Searching among sheets that contain zirconium for a target effective electron mass

This section identifies a crystal among 10 sheets that contain zirconium whose effective electron mass equals 0.393 mₑ within 0.010 mₑ. Each candidate is calculated in turn with r2SCAN+D3(BJ) in GPAW 26.7.0. Earlier calculations give the following values of minimum direct gap for the candidates.

```
candidate           form  minimum direct gap (eV)
ZrSn3Se8    single layer                      0.6
Zr2HfSe6        3 layers                      1.5
Zr2PtSnS8   single layer                      1.3
ZrHf3Se3S5      2 layers                      1.1
ZrS2            2 layers                      2.0
ZrSn2S6         2 layers                      1.7
ZrMo2O8     single layer                      3.8
ZrHfSn2S8       2 layers                      1.8
ZrSeS           5 layers                      1.4
ZrHfTiS6        2 layers                      1.4
```

Among sheets that contain zirconium, earlier results indicate that the minimum direct gap and the effective electron mass mostly rise together, with a larger minimum direct gap pointing to a larger effective electron mass. This guides the search. We start with ZrHfSn2S8 and obtain an effective electron mass of 0.704 mₑ. The value exceeds the target. We therefore choose ZrSn3Se8, whose minimum direct gap is smaller at 0.6 eV, and obtain 0.313 mₑ. A linear estimate from the last two results places the target near a minimum direct gap of 0.8 eV. The nearest remaining candidate, ZrHf3Se3S5 with 1.1 eV, yields 0.397 mₑ. The crystal thus meets the target of 0.393 mₑ, and no further candidate is needed.